What biaxial strain in the (001) plane gives GaInAsP (P-4m2) the density we want?

The question here is which biaxial strain in the (001) plane brings the density of GaInAsP (P-4m2) to 4.910 g/cm³, within 0.006 g/cm³. We answer it with PET-MAD-S 1.6 calculations in UPET. Only -0.75, 0, +0.75 and +1.5 % are available as settings for the runs.

The first run, at 0 %, gives 4.981 g/cm³.
The value so far is too high. Since stretching a crystal usually lowers its density, the next setting to try is +1.5 %, which gives 4.907 g/cm³.
This meets the target of 4.910 g/cm³ within the tolerance, so no further runs are needed. In all, the search took two runs.
Between the runs, an interpolation puts the exact value of 4.910 g/cm³ at about +1.439 %.